We look for the biaxial strain in the (001) plane at which Zr3HfO8 (Pmm2) has a mean nearest-neighbour distance of 2.0562 Å, within 0.0020 Å, using MACE-MPA-0+D3(BJ) calculations in MACE 0.3.16. Calculations are available only at the following settings: -3, -2, -1 and 0 %.

At 0 %, the result is 2.0771 Å.

The value so far is too high. Since stretching a crystal usually moves its atoms apart, the next run moves to -2 %, which gives 2.0569 Å. This lies within the tolerance of the target, so the search ends after two runs.